Among 11 films that contain sulfur, I searched for one with an ionisation energy of 5.694 eV, within 0.070 eV. The calculations used PBEsol in VASP 6.6.1, one candidate per run. Each candidate's mean nearest-neighbour distance is known from earlier calculations, as follows:

| candidate | crystal structure | film | mean nearest-neighbour distance (Å) |
|---|---|---|---|
| Zn4CdS5(11-20) | R3m | 7.7 Å | 2.29 |
| Mg2Cd2HgS5(11-20) | R3m | 6.1 Å | 2.43 |
| K2S(111) | antifluorite | 12.7 Å | 3.17 |
| Cd3Hg3TeSe2S3(10-10) | P31m | 6.4 Å | 2.52 |
| Pb2TeS(110) | P4/mmm | 9.4 Å | 2.95 |
| Mg5TeS4(11-20) | R-3m | 3.8 Å | 2.42 |
| Cd4HgSe4S(11-20) | R3m | 4.3 Å | 2.53 |
| ZnHg2Te2S(010) | Imm2 | 4.4 Å | 2.53 |
| Pb2SeS(100) | P4/nmm | 8.5 Å | 2.79 |
| CdS(11-20) | wurtzite | 10.3 Å | 2.48 |
| Mg2SeS(11-20) | R-3m | 3.8 Å | 2.42 |

Earlier results tell us something about films that contain sulfur. When the mean nearest-neighbour distance is larger, the ionisation energy is mostly lower. I relied on that.

1. The search began with CdS(11-20). That gives 6.062 eV.
2. That is too high. So the next candidate has a larger mean nearest-neighbour distance: ZnHg2Te2S(010), at 2.53 Å. It gives 4.759 eV.
3. The result is below the target. I moved to a crystal with a smaller mean nearest-neighbour distance, Cd3Hg3TeSe2S3(10-10) with 2.52 Å. It comes out at 5.720 eV.

That settles it, after three runs in total.